### Lattice parameter a of B2CS (R3m) as a function of pressure

The target is a lattice parameter a of 2.8889 Å for B2CS (R3m), within 0.0007 Å. I varied the pressure and calculated each setting with PBEsol in VASP 6.6.1. The settings available to me are 0, 1.5, 3 and 4.5 GPa, and nothing in between.

Starting at 1.5 GPa, I got 2.8870 Å.

The current value is too low. The relevant fact here is that pressure usually shortens the lattice parameters. Following it, the next setting is 0 GPa. That run gives 2.8905 Å. Between the neighbouring settings 0 GPa and 1.5 GPa, the result passes through 2.8889 Å. Neither of them lands within the tolerance, though. 0 GPa comes closest, with 2.8905 Å. If the result changed linearly between them, the target would sit at roughly 0.7 GPa.